Tuning the density of W3MoSi7Ge (Cm) through the biaxial strain in the (001) plane

We searched for the biaxial strain in the (001) plane that gave W3MoSi7Ge (Cm) a density of 9.001 g/cm³, within 0.030 g/cm³. The calculations used PBEsol in VASP. We could run the calculations at 0, +1.2, +2.4 and +3.6 % and at no other settings.

First we tried 0 %. That gave 9.361 g/cm³. The current value was too high. The next step followed from the fact that stretching a crystal usually lowers its density. We chose +1.2 %. It gave 9.182 g/cm³. The linear estimate from the last two runs was about +2.4 %. The nearest setting we could use was +2.4 %. There the value was 9.009 g/cm³. The result was close enough to the target of 9.001 g/cm³. The search ended after three runs.